Suppose we need a crystal with an effective electron mass of 0.122 mₑ, within 0.010 mₑ, from a set of 12 crystals that contain sulfur. Calculations with PBE+D3(BJ) in ABINIT are done for one candidate after another.

The following table gives the band gap of the candidates, as found in earlier calculations.

| candidate | structure | band gap (eV) |
|---|---|---|
| AlGa3Te2SeS | P3m1 | 0.6 |
| In8Te2Se3S3 | Pm | 0.4 |
| Al3Ga5S8 | P3m1 | 1.2 |
| Al2Ga2Te2SeS | P3m1 | 0.7 |
| AlGaIn4Se3S3 | Cm | 1.3 |
| Ga4TeSe2S | P3m1 | 0.3 |
| Al3GaTe2SeS | P3m1 | 0.7 |
| In8Se5S3 | P3m1 | 0.4 |
| BeS | wurtzite | 3.6 |
| Ga4Te2SeS | Cm | 0.5 |
| SiSnS4 | P2/m | 0.5 |
| BiSbTe2S | R3m | 0.5 |

In earlier results for crystals that contain sulfur, the band gap and the effective electron mass mostly rise together, those with a larger band gap having a larger effective electron mass. We follow this trend in choosing. Starting with SiSnS4, we obtain 0.294 mₑ. Since the result is too high, we move to Ga4TeSe2S, whose band gap of 0.3 eV is smaller. Its result is 0.117 mₑ. This is the crystal that was sought, so the search ends here.